Which of 12 crystals that contain germanium has a density of 4.765 g/cm³, within 0.300 g/cm³? We calculate the density with PET-OMAD-S in UPET, one candidate after another.

For all candidates, the mean atomic mass is known in advance, as the following table shows.

| candidate | mean atomic mass (u) |
|---|---|
| ZrTi3Si2Ge2 (Pm) | 54.53 |
| W2MoSi4Ge2 (Imm2) | 80.14 |
| GePbSeS (Pmc2_1) | 97.72 |
| TaSiGe (I4mm) | 93.89 |
| Ge3SnTe4 (R3m) | 105.88 |
| SiGe6Sn3 (R3m) | 82.00 |
| Ge2Sn3Pb (Imm2) | 118.10 |
| HfRhGe (P-62m) | 118.01 |
| Au6GeSn (Pmm2) | 171.64 |
| SiGe (rock salt) | 50.36 |
| Si3Ge (Pmn2_1) | 39.22 |
| Si3Ge2PbC2 (Cmm2) | 57.59 |

Among crystals that contain germanium, a higher mean atomic mass mostly goes with a higher density, according to earlier results. The search uses this to pick the next candidate.

The first candidate is Si3Ge2PbC2, and its density comes out as 5.668 g/cm³. The value exceeds the target, so we move to SiGe, whose mean atomic mass of 50.36 u is lower. It gives 4.842 g/cm³. This crystal meets the target of 4.765 g/cm³, and the search stops.